Calculations with PET-OMAD-S in UPET, one candidate at a time, look for a surface energy of 0.122 J/m² within 0.020 J/m² among 12 films that contain iodine. Each candidate's mean nearest-neighbour distance is already known from earlier calculations:

```
candidate,crystal structure,film,mean nearest-neighbour distance (Å)
CuI(110),zinc blende,18.9 Å,2.55
CsI3(010),Pnma,10.2 Å,3.13
Zn2PI(11-20),P3m1,8.1 Å,2.37
CuTe2I(100),P2_1/c,7.9 Å,2.55
CsI(110),CsCl type,12.7 Å,3.85
PdPtSbI(11-20),P3m1,4.2 Å,2.63
Cu2IN(100),C2,4.7 Å,1.92
Rb3I2Br(110),P4/mmm,6.0 Å,3.54
La2Al2I(11-20),P6_3/mmc,8.7 Å,2.94
Cs2SnI6(111),Fm-3m,6.7 Å,3.09
LiI(110),rock salt,4.3 Å,2.68
InI(001),Cmcm,11.7 Å,3.20
```

Previous results for films that contain iodine mostly pair a larger mean nearest-neighbour distance with a lower surface energy, and candidates are chosen accordingly. First candidate: Zn2PI(11-20), 0.311 J/m². Above the target, so a larger mean nearest-neighbour distance is tried next. La2Al2I(11-20), at 2.94 Å, gives 0.758 J/m². The result for La2Al2I(11-20) runs against the rule of thumb, showing that more than mean nearest-neighbour distance matters. The search continues. Since the result lies above the target, we turn to a crystal with a larger mean nearest-neighbour distance, namely CsI(110) (3.85 Å), which yields 0.109 J/m². Match found after three runs: this crystal meets 0.122 J/m² within tolerance.